The goal here is to find, among 11 crystals that contain magnesium, one with an elastic constant C13 of 100.7 GPa, within 3.0 GPa. Candidates were calculated one after another with SevenNet-l3i5 in SevenNet.

Below, each candidate is listed with its formation energy as found in earlier calculations.

| candidate | structure | formation energy (eV/atom) |
|---|---|---|
| Mg3ZnSi4N8 | R-3m | -0.7903 |
| La2MgGeO6 | P4/mmm | -2.7348 |
| MgZnGe2O6 | R3 | -1.8407 |
| Mg6SeSO4 | P-3m1 | -1.9645 |
| Mg4AsCl5 | P-62m | -1.5041 |
| Mg5Zn2O7 | R-3m | -2.3004 |
| MgGeN2 | P3m1 | -0.4112 |
| MgScGaO4 | R3m | -2.6837 |
| Mg2SnPI3 | P4/mmm | -0.5947 |
| Ca2MgZn3O6 | R3 | -2.0684 |
| Mg4ScNbO8 | I-4 | -2.6930 |

Earlier results for crystals that contain magnesium show that those with a higher formation energy mostly have a lower elastic constant C13. This guides the choice of the next candidate. Starting with Mg5Zn2O7, the calculated elastic constant C13 is 81.1 GPa. That is too low, so a crystal with a lower formation energy comes next: La2MgGeO6, with a formation energy of -2.7348 eV/atom. It gives 101.4 GPa. So this is the crystal we were after, and no further candidates need checking.